I looked for a band gap of 3.849 eV, within 0.200 eV, among 16 crystals that contain lithium. Each candidate was calculated in turn, using PBEsol in FLEUR MaX-R8.1. I didn't relax the structures with the method used here. They had been relaxed with PBE beforehand. These are the known mean atomic masses of the candidates:

```json
[
  {"candidate": "Li6AsP", "structure": "P-6m2", "mean atomic mass (u)": 18},
  {"candidate": "LiNbO3", "structure": "R3c", "mean atomic mass (u)": 30},
  {"candidate": "Ca2Li2Mg2O5", "structure": "P-3m1", "mean atomic mass (u)": 20},
  {"candidate": "Li2MgHg", "structure": "P4/mmm", "mean atomic mass (u)": 60},
  {"candidate": "Li2ZrO3", "structure": "C2/c", "mean atomic mass (u)": 26},
  {"candidate": "LiCoO2", "structure": "R-3m", "mean atomic mass (u)": 24},
  {"candidate": "BaLiPdH3", "structure": "P6_3/mmc", "mean atomic mass (u)": 42},
  {"candidate": "LiCuSn2", "structure": "P-3m1", "mean atomic mass (u)": 77},
  {"candidate": "Li2ScTaRh4", "structure": "R-3m", "mean atomic mass (u)": 81},
  {"candidate": "Li2ZnCdP2", "structure": "P-4m2", "mean atomic mass (u)": 42},
  {"candidate": "Li4MgHg3", "structure": "Im-3m", "mean atomic mass (u)": 82},
  {"candidate": "Li8PbO6", "structure": "R-3", "mean atomic mass (u)": 24},
  {"candidate": "LiAgCl2", "structure": "Pmn2_1", "mean atomic mass (u)": 46},
  {"candidate": "Li2FeIrO4", "structure": "R-3m", "mean atomic mass (u)": 41},
  {"candidate": "LiAgBrCl", "structure": "P4/mmm", "mean atomic mass (u)": 58},
  {"candidate": "KLi6BiO6", "structure": "R-3m", "mean atomic mass (u)": 28}
]
```

The choice follows a trend seen for crystals that contain lithium: where the mean atomic mass is higher, the band gap is mostly smaller.

The first run was for Li2ScTaRh4. It gave a band gap of 0.000 eV.

The value was too low, so the next candidate needed a lower mean atomic mass. Ca2Li2Mg2O5 has 20 u. Its result was 3.934 eV.

That matches 3.849 eV within the tolerance. This is the one. It took two runs.